The question here concerns MgAl2SnO6 (P-3m1): what biaxial strain in the (0001) plane brings its mean nearest-neighbour distance to 1.8835 Å, give or take 0.0009 Å? Calculations with PBE+D3(BJ), carried out in VASP, provide the answer. In answering it, we can draw only on calculations at -3, -2, -1 and 0 %, the settings at which runs are possible.

At 0 %, the initial run gives a value of 1.8898 Å. The result up to this point is too high. It is known that stretching a crystal usually moves its atoms apart, so the setting has to be shifted accordingly, and with -2 % the calculation gives 1.8775 Å. If the last two results are joined by a straight line, the target falls at about -1.0 %. The closest setting on offer is -1 %, which gives 1.8836 Å. With this result inside the tolerance, the search stops, having taken three runs in total.

The table below lists all of the runs described above, in the order in which they were made.

```
strain (%)  mean nearest-neighbour distance (Å)
0                                        1.8898
-2                                       1.8775
-1                                       1.8836
```